## Films that contain zinc screened for a wanted ionisation energy

Which of 14 films that contain zinc has an ionisation energy of 6.04 eV, within 0.05 eV? We calculated the ionisation energy with LDA in CP2K, one candidate at a time. The crystal structures had been relaxed beforehand with r2SCAN. Earlier calculations give the band gap of every candidate. These values are listed below.

| candidate | crystal structure | film | band gap (eV) |
|---|---|---|---|
| Zn2CdSeS2(100) | I-4m2 | 5.9 Å | 1.73 |
| ZnS(110) | zinc blende | 11.4 Å | 2.21 |
| ZnSiP2(110) | I-42d | 5.7 Å | 0.27 |
| MgZn2Se3(11-20) | P3m1 | 4.1 Å | 2.49 |
| ZnAsS(010) | Pnma | 7.4 Å | 0.33 |
| ZnO(110) | zinc blende | 6.4 Å | 1.34 |
| Zn2CdS3(110) | Cmc2_1 | 11.7 Å | 1.93 |
| ZnHg4Te5(11-20) | R3m | 9.1 Å | 0.94 |
| ZnCdHgTe3(010) | Imm2 | 9.0 Å | 1.16 |
| ZnGeN2(11-20) | R3m | 6.4 Å | 0.74 |
| CaZn2Sb2(10-11) | P-3m1 | 13.6 Å | 0.25 |
| MgZn2Te3(11-20) | P3m1 | 4.4 Å | 2.59 |
| MgZnO2(010) | Cm | 4.9 Å | 2.00 |
| MnZnS2(11-20) | P3m1 | 3.8 Å | 1.02 |

Earlier results for films that contain zinc show that those with a larger band gap mostly have a higher ionisation energy. We used this to guide the choice.

ZnSiP2(110) was calculated first. It gives 5.63 eV.

The result falls short of the target. ZnGeN2(11-20), with its larger band gap of 0.74 eV, gives 5.87 eV.

A straight line through the last two results puts the target at a band gap of about 1.07 eV. Of the remaining candidates, MnZnS2(11-20) comes nearest (1.02 eV). It gives 5.33 eV.

For MnZnS2(11-20), the value went the wrong way. The band gap alone does not decide the result. To raise the result, we chose MgZnO2(010), whose band gap is larger (2.00 eV). This gives 5.85 eV.

A linear estimate places the target near a band gap of 2.36 eV. The closest remaining candidate is MgZn2Se3(11-20), with 2.49 eV, which gives 6.06 eV.

It is therefore the crystal we were looking for. The search took five runs.